Runs with MACE-MPA-0+D3(BJ) in MACE were made to find the share of N replaced by P at which BN (single layer) had a mean nearest-neighbour distance of 1.440 Å, within 0.010 Å. Runs were possible only at the following settings: 0, 16.7, 50, 83.3 and 100 %.

At 100 %, the first run gave 1.830 Å. A value that was too high came from the first run, which had used the setting at the end of the range. The search therefore continued with 83.3 % on the only side left, and this run gave 1.705 Å. The last two runs, joined by a straight line, pointed to about 48 %. At 50 %, the closest available setting, the result was 1.541 Å. Following a straight line through the last two points, the target was expected at about 29 %. The next run, at 16.7 %, gave 1.466 Å. A straight line through the last two runs reached the target at about 5 %. The nearest setting available was 0 %, which gave 1.441 Å. The tolerance was met at this point, and the search ended.